The minimum direct gap of AuCl3 (P2_1/c) depends on the pressure. Runs with rev-vdW-DF2 in Quantum ESPRESSO 7.5 are used to find where it comes to 1.112 eV, within 0.001 eV. Runs can only be done at 0, 2, 4 and 8 GPa. Nothing in between is available.

At 0 GPa, the first calculation yields 1.114 eV. With the first run at an extreme setting giving too high a value, there was only one way to go, and 2 GPa was run next, giving 1.111 eV. That is close enough to the target of 1.112 eV, so the search stops here after two runs.